We require a crystal, from 15 crystals of three elements, whose band gap is 2.968 eV (tolerance 0.100 eV). Each candidate is calculated in turn with VASP at the r2SCAN+D4 level. All structures were first relaxed at the PBE level. The candidates and their known mean atomic masses are listed below.

```
candidate           mean atomic mass (u)
Cd5Se2S3 (R-3m)                       82
GaCuO2 (Cmmm)                         41
MgGa2O4 (spinel)                      33
InAlSb2 (R-3m)                        96
CaGa2P2 (P6_3/mmc)                    48
In4AsP3 (P-43m)                       78
Cs3Ag2Cl5 (P4/mmm)                    79
Ga2CdO4 (spinel)                      45
Cd2SeS (R3m)                          84
Cd2BiCl (R3m)                        117
Ga7CCl12 (R-3)                        46
Al3InN4 (P-43m)                       31
In4Sb3As (Amm2)                      112
SrZn2Sb2 (P-3m1)                      92
Mg3Zn5O8 (Pm)                         33
```

Earlier results for crystals of three elements show that those with a higher mean atomic mass mostly have a smaller band gap. This guides the choice of candidates.

1. The first calculation, for GaCuO2, yields 0.000 eV.
2. This is below the target, so a crystal with a lower mean atomic mass was chosen next: Al3InN4, whose mean atomic mass is 31 u. It gives 2.887 eV.

This crystal fits the target, and the search stops here.